## Dependence of the density of Zr2Nb3C2N3 (I4mm) on biaxial strain in the (100) plane

Calculations with r2SCAN in VASP 6.6.1 are used to find the biaxial strain in the (100) plane at which Zr2Nb3C2N3 (I4mm) attains a density of 7.187 g/cm³, to within 0.030 g/cm³. Runs can be carried out at -3, -1.5, 0, +1.5 and +3 %, and at no other setting.

A first calculation at 0 % yields 7.477 g/cm³. It is known that stretching a crystal usually lowers its density. As the result so far is too high, the search moves to +3 %, where the value is 7.184 g/cm³. This value lies within the tolerance of the target, so the search stops here.